**Finding the biaxial strain in the (001) plane at which ZnS (zinc blende) reaches a target volume per atom**

The aim is the biaxial strain in the (001) plane that brings the volume per atom of ZnS (zinc blende) to 19.197 Å³, within 0.020 Å³. Calculations with PBEsol in GPAW answer this. Computations were restricted to -0.8, 0, +0.8 and +1.6 %.

The calculation at +1.6 % comes first and gives 19.421 Å³. +0.8 % is chosen next because the value is too high and stretching a crystal usually gives it more volume. It gives 19.310 Å³. From a straight line through the last two results, the target lies at about -0.01 %. We run at 0 %, the nearest setting available, and obtain 19.193 Å³. This is within tolerance of the target, and the search ends.